For Ti5C2N3 (I4/mmm), the in-plane stress depends on the biaxial strain in the (110) plane. Using GFN1-xTB in tblite 0.8.0, we search for the biaxial strain in the (110) plane that gives −3.74 GPa, within 0.50 GPa. Consider only -1, -0.5, +0.5 and +1 %, since runs at any other setting are not possible here.

The run at +0.5 % returns 2.20 GPa.

With the value too high, the next setting is chosen on the side indicated by the fact that more stretching needs more tensile stress. This is −1 %, and the result is −4.72 GPa.

Between −1 % and +0.5 % the value passes the target, so the next setting is −0.5 %. The result is −2.30 GPa.

Result. Between −1 % and −0.5 % there is no further setting, and the target −3.74 GPa lies between their results. Neither is within the tolerance. The best available choice is −1 %, which gives −4.72 GPa. Interpolating linearly, the target corresponds to about −0.80 %.

All runs are tabulated below in the order performed.

| strain (%) | in-plane stress (GPa) |
|---|---|
| 0.5 | 2.20 |
| −1 | −4.72 |
| −0.5 | −2.30 |